Matching a wanted maximum zone-centre phonon frequency without LO shift across crystals of space group I4/mmm that contain oxygen

Target: a maximum zone-centre phonon frequency without LO shift of 964 cm⁻¹ within 30 cm⁻¹, among 15 crystals of space group I4/mmm that contain oxygen. Each candidate is calculated in turn with PBEsol in the unnamed plane-wave code. Known volumes per atom of the candidates, taken from earlier calculations, are listed below.

| candidate | volume per atom (Å³) |
|---|---|
| Ba3In2O5F2 | 16.46 |
| K2La2Si3O10 | 11.42 |
| Li2La2Si3O10 | 10.27 |
| VPb2O4 | 13.31 |
| Ba2ZrO4 | 16.56 |
| Ti2Pb3O7 | 13.11 |
| Ca2In2O5 | 14.82 |
| In2Ge3O6 | 14.16 |
| BaO2 | 16.03 |
| Ba2Ca3As2O2 | 24.04 |
| Ba3Au2O6 | 16.54 |
| Na2La2Si3O10 | 10.69 |
| La2Ag2Si3O10 | 10.94 |
| K2Na2I2O | 30.24 |
| Sr2VO4 | 12.81 |

Previous results for crystals of space group I4/mmm that contain oxygen mostly pair a larger volume per atom with a lower maximum zone-centre phonon frequency without LO shift, and candidates are chosen accordingly.

BaO2 first. Its maximum zone-centre phonon frequency without LO shift comes out as 917 cm⁻¹. Since the result falls short, the next pick has a smaller volume per atom: Ca2In2O5 at 14.82 Å³, yielding 910 cm⁻¹. Contrary to the rule of thumb, Ca2In2O5 moved the result away from the target. Something besides volume per atom matters here. The search goes on. Since the result falls short, the next pick has a smaller volume per atom: VPb2O4 at 13.31 Å³, yielding 525 cm⁻¹. Against the rule of thumb, the result for VPb2O4 moved away from the target. Volume per atom alone does not decide it. Search continues. Since the target is undershot, the next candidate is Li2La2Si3O10, whose volume per atom is smaller at 10.27 Å³, and it returns 1070 cm⁻¹. A straight line through the last two results puts the target at a volume per atom of about 10.86 Å³. Nearest among those left is La2Ag2Si3O10 (10.94 Å³), giving 985 cm⁻¹. Close enough to 964 cm⁻¹, so this is the crystal sought.